WMoO6 (P4cc): finding the pressure that gives a wanted lattice parameter a

The aim here is to find the pressure at which WMoO6 (P4cc) has a lattice parameter a of 5.068 Å, to within 0.007 Å. The runs were done with PBEsol in VASP 6.6.1. Bear in mind that we can only look at 0, 2.5, 5 and 7.5 GPa, since those are the settings for which runs can be done here.

The search begins at 0 GPa, which gives 5.212 Å.

The value so far is too high. Since pressure usually shortens the lattice parameters, the next setting to try is 2.5 GPa, which gives 5.148 Å.

From the last two runs, a linear estimate places the target at about 5.6 GPa. At 5 GPa, the closest available setting, the result is 5.104 Å.

A straight-line estimate through the last two runs lands at about 7.0 GPa. Since 7.5 GPa is the nearest available setting, that was run next, giving 5.066 Å.

With 5.066 Å at 7.5 GPa, the target of 5.068 Å is met. In total the search used four runs.